**Selection of a crystal by ionisation energy from films with (11-20) faces**

Among 16 films with (11-20) faces, a crystal with an ionisation energy of 3.897 eV, within 0.100 eV, was sought by calculating the ionisation energy of one candidate after another with HSE06 in the unnamed code. The underlying structures are those obtained from an earlier relaxation with r2SCAN.

Earlier calculations give the band gap for each candidate, as shown below.

```
candidate,crystal structure,film,band gap (eV)
CsCd4P3(11-20),R-3m,10.9 Å,0.80
Al3GaP2N2(11-20),P3m1,8.7 Å,1.88
GaAlN2(11-20),R3m,7.8 Å,3.14
Zn3Hg2SeS4(11-20),R3m,5.9 Å,2.65
In4CdSb4S(11-20),R3m,6.8 Å,0.95
Zn5Te4Se(11-20),R3m,8.5 Å,2.67
MnNiF6(11-20),R-3,4.9 Å,2.24
AlGaIn3Sb5(11-20),R3m,9.0 Å,1.30
KYS2(11-20),R-3m,4.1 Å,4.00
MgMoN2(11-20),P6_3/mmc,5.8 Å,0.45
Ga2In3As3P2(11-20),R3m,4.1 Å,2.34
SrCaCu2P2(11-20),P-3m1,4.0 Å,1.56
Si6GeC(11-20),R3m,3.7 Å,1.07
GaInAs2(11-20),R3m,10.4 Å,1.41
AlInP2(11-20),R3m,9.9 Å,1.74
CsCrS2(11-20),R-3m,7.3 Å,1.55
```

Among films with (11-20) faces, a larger band gap has in earlier results mostly gone with a higher ionisation energy, which served as a guide in choosing the next candidate.

The initial candidate, CsCrS2(11-20), has a calculated ionisation energy of 3.782 eV. This is too low, so a crystal with a larger band gap is taken next: SrCaCu2P2(11-20), with a band gap of 1.56 eV. It gives 3.864 eV. This crystal is therefore the one that was sought, and the search ended there.